In this example, the question is which of 12 films that contain sulfur has an ionisation energy of 5.870 eV, within 0.060 eV. We calculate the ionisation energy for one candidate at a time, using PBEsol in Quantum ESPRESSO 7.5. Before we start, let's look at the band gap of each candidate, as found in earlier calculations.

| candidate | crystal structure | film | band gap (eV) |
|---|---|---|---|
| Mg2Cd2HgS5(11-20) | R3m | 6.1 Å | 1.86 |
| BaS2(001) | Cmcm | 6.0 Å | 1.16 |
| MgSnCS(11-20) | R3m | 3.8 Å | 0.87 |
| Cd4As2S(11-20) | P3m1 | 11.1 Å | 0.49 |
| Zn2Cd3Se2S3(11-20) | R3m | 6.1 Å | 1.78 |
| LiGaS2(11-20) | P3m1 | 3.8 Å | 3.15 |
| Zn5TeSe2S2(11-20) | R3m | 7.9 Å | 1.95 |
| CaSO4(100) | Cmcm | 10.5 Å | 5.69 |
| Zn3Hg2SeS4(11-20) | R3m | 4.0 Å | 2.03 |
| MgZnCd2S4(11-20) | P3m1 | 8.0 Å | 2.22 |
| Zn3Cd2S5(11-20) | R3m | 7.8 Å | 2.17 |
| Cd2SeS(010) | Pmc2_1 | 7.3 Å | 1.29 |

Earlier results for films that contain sulfur show that those with a larger band gap mostly have a higher ionisation energy. We can use this to guide the choice.

We begin with CaSO4(100). Its calculated ionisation energy is 7.453 eV. The value lies above the target. A crystal with a smaller band gap is therefore next: LiGaS2(11-20), whose band gap is 3.15 eV. It gives 6.568 eV. Using a straight line through the two latest results, the estimate is a band gap of about 1.15 eV. Of the candidates left, BaS2(001) (1.16 eV) is closest, and its result is 3.909 eV. From the last two results, a linear estimate points to a band gap of roughly 2.63 eV. We try MgZnCd2S4(11-20), whose band gap of 2.22 eV is nearest, and obtain 6.143 eV. A straight line through the last two results puts the target at a band gap of about 2.09 eV. Among the crystals left, Zn3Hg2SeS4(11-20) comes nearest (2.03 eV), and it gives 5.843 eV. Here we have found the crystal we wanted, after five runs.